ZrTi3O8 (C222): the share of Ti replaced by Hf is sought at which the formation energy equals −3.342 eV/atom within 0.020 eV/atom. Runs use PBE in ABINIT. Runs are available only at 0, 33.3, 66.7 and 100 %.

Run 1 at 33.3 % yields −3.212 eV/atom. The value is too high, and one run does not show the direction. A second run at 66.7 % gives −3.332 eV/atom. The target is −3.342 eV/atom, and this result is within tolerance. The search ends after two runs.